Using r2SCAN in GPAW, candidates from 11 crystals of space group Cm are calculated one after another to find a band gap of 0.46 eV, within 0.03 eV. Listed below is the formation energy of every candidate, as obtained in earlier calculations.

```
candidate,formation energy (eV/atom)
ZnCdHgSe3,-0.6196
AlIn6As6P,-0.4251
Ta2W4CN5,-0.5334
Si3GeSnC,0.3882
Si2Ge3C7,0.6673
YSc4AlN6,-1.8882
Cs4Te5Se,-0.9098
CaMgMo2N6,-0.6241
Si7Ge3Pb2,0.1951
Ge5Sn7,0.2376
Cd2Pb3TeSe4,-0.5968
```

For crystals of space group Cm, earlier results point to a link: a higher formation energy usually comes with a smaller band gap. The search uses this as a guide.

1. First in line is YSc4AlN6, whose band gap is 0.65 eV.
2. Since the result is above the target, the next candidate has a higher formation energy. The choice is CaMgMo2N6 (-0.6241 eV/atom), which gives 0.47 eV.

With this result, the crystal sought has been found.